Our target is a minimum direct gap of 1.03 eV for SnSeS (single layer), within 0.01 eV, and the setting to vary is the biaxial strain in its plane. Each run is a PBEsol calculation in Quantum ESPRESSO. Only certain settings are open to the calculations here, namely 0, +1, +2 and +3 %.

Starting at 0 %, we obtain 0.93 eV. The search began at an extreme setting, and the result came out too low. That leaves settings on one side only. Trying +2 % next gives 1.02 eV. The result is within the tolerance, so the search finishes after two runs.